Our target is an elastic constant C12 of 64 GPa, within 2 GPa, among 11 crystals of space group R3m. Candidates are calculated one at a time with vdW-DF-C09 in SIESTA 5.4.2. The following table collects the volume per atom for each candidate, as obtained in earlier calculations.

```
candidate  volume per atom (Å³)
BiSb                       33.1
Al2PN                      15.3
Zn2AsI                     26.1
CdPbSeS                    24.3
InBSbP                     22.1
GaAlSb2                    29.5
Al2TeSe                    28.0
GaSbTe2Se                  27.6
ZnSiN2                     10.6
GaBP2                      16.0
GaAlAs2                    23.3
```

Earlier results for crystals of space group R3m show that those with a larger volume per atom mostly have a lower elastic constant C12, and we use this to guide the choice among them.

First in line is Al2TeSe. Its elastic constant C12 is 23 GPa.

Since the value is too low, the next candidate should have a smaller volume per atom. We chose Al2PN, with 15.3 Å³, and found 63 GPa.

This is close enough to 64 GPa to satisfy the tolerance, and we take this crystal as the result.